At what pressure does the Fermi velocity of CuSn (NiAs type) come to 11.638 ×10⁵ m/s, within 0.020 ×10⁵ m/s? This is settled by calculations with SIESTA 5.4.2 using vdW-DF-cx. It should be kept in mind that the available settings are limited to 0, 2, 4 and 6 GPa.

At 0 GPa, the initial calculation yields 11.412 ×10⁵ m/s.

A value that is too low at the very end of the range leaves only the settings on one side to be tried, and the search accordingly moved to 4 GPa, where the result was 11.633 ×10⁵ m/s. As this result falls within the tolerance around the target of 11.638 ×10⁵ m/s, the search stopped at this point.